This search asks at which biaxial strain in the (10-10) plane GaInP2 (R3m) reaches a volume per atom of 23.380 Å³, within 0.080 Å³. VASP 6.6.1 with PBE supplies the values. The available runs use -3.6, -2.4, -1.2 and 0 %, and nothing lies in between.

The search begins at -3.6 %, which gives 22.513 Å³. At this point the value is too low. The next run uses -1.2 %, because stretching a crystal usually gives it more volume, and it gives 23.246 Å³.

The last step goes the right way but not far enough, so we move on to 0 %. It gives 23.625 Å³. The target of 23.380 Å³ lies between the results for -1.2 % and 0 %, two neighbouring settings, but neither result falls within the tolerance. The closest is -1.2 %, with 23.246 Å³. A straight line between the two results reaches the target at about -0.8 %.